The question for this entry: at which biaxial strain in the (0001) plane does the density of Al2GaN3 (P3m1) reach 4.17 g/cm³, within 0.01 g/cm³? We answer it with PBE calculations in VASP. Calculations can be done at -3, -2, -1 and 0 %, and at no other setting.

At -1 % the result is 4.23 g/cm³. The current result is too high. It helps to recall that stretching a crystal usually lowers its density. Following that, we moved to 0 %, with a result of 4.17 g/cm³. That is within the tolerance, so the search ends here.